The question considered is which pressure brings the mean nearest-neighbour distance of Li2S (antifluorite) to 2.408 Å, with a tolerance of 0.008 Å. It is answered by CHGNet 0.3.0 calculations in the chgnet package. The search is restricted to the computed settings, namely 0, 3, 6 and 12 GPa.

The run at 0 GPa, the first of the series, gives 2.469 Å.

As pressure usually brings the atoms closer together, and the value obtained so far was too high, the search continued with 6 GPa. The result was 2.365 Å.

From the last two points, a linear estimate puts the target at roughly 3.5 GPa. The nearest setting is 3 GPa, where the result is 2.407 Å.

The search therefore ends, having required three runs in total.